Our goal is a crystal with a density of 9.6 g/cm³, allowing 0.1 g/cm³ either way. There are 15 crystals that contain selenium to choose from, and each calculation, done with rev-vdW-DF2 in VASP, covers one of them. We already know the mean atomic mass of every candidate, as listed below.

| candidate | mean atomic mass (u) |
|---|---|
| GaTlTeSe (Cm) | 120.2 |
| ZrHfSe3S (C2/m) | 89.8 |
| VReSe4 (P-6m2) | 92.2 |
| Zr3Te2Se2S2 (C2/m) | 83.4 |
| Ga2TeSe2 (R-3m) | 85.0 |
| Ga2SeSO (P-6m2) | 53.3 |
| Sn4TeSeS2 (Pmm2) | 93.2 |
| VPt2Se6 (P-3m1) | 101.7 |
| Sb2TeSe2 (R-3m) | 105.8 |
| ZrSnSe2S2 (P3m1) | 72.0 |
| MgGeTeSe (P-6m2) | 75.9 |
| Pt3TeSe5 (P3m1) | 123.1 |
| Sb2Se5 (C2/m) | 91.2 |
| Nb4TeSe4S3 (P3m1) | 75.9 |
| SnPb4Te4Se (P4mm) | 153.7 |

For crystals that contain selenium, earlier results show the mean atomic mass and the density mostly rising together, so a higher mean atomic mass suggests a higher density. That guides our choice.

As a first try we take ZrHfSe3S. The calculated density is 6.1 g/cm³. Since the result is too low, Pt3TeSe5 comes next. Its mean atomic mass of 123.1 u is higher. The calculation gives 9.6 g/cm³. This crystal meets the target, and we have found it after two runs.